This search looks for the biaxial strain in the (0001) plane that gives ZrS2 (R-3m) a volume per atom of 22.560 Å³, with a tolerance of 0.030 Å³. All runs use r2SCAN+D3(BJ) in the unnamed plane-wave code. Runs are available only at -1, -0.5, 0, +0.5 and +1 %.

The run at +1 % comes first and gives 23.267 Å³. So far the value was too high. The next setting, 0 %, lies on the side indicated by the fact that stretching a crystal usually gives it more volume. Its result was 22.928 Å³. A linear estimate points to roughly −1.09 %, so the next run is at the nearest setting, −1 %. It gives 22.580 Å³. This is within the tolerance. The search ends after three runs.